Using MACE with MACE-MPA-0+D3(BJ), we search for the share of Ga replaced by Sc at which the formation energy of Ga2O3 (R-3) equals −2.0015 eV/atom within 0.0800 eV/atom. The set of available settings is limited to 0, 25, 50, 75 and 100 %.

Starting at 75 %, we obtain −3.2444 eV/atom. That value is too low, but a single run does not show in which direction to move. A second run at 25 % gives −2.4130 eV/atom. From a straight line through the two most recent points, the target lies near 0 %. At 0 %, the nearest available setting, the result is −2.0125 eV/atom. This is within the tolerance, so the search stops here.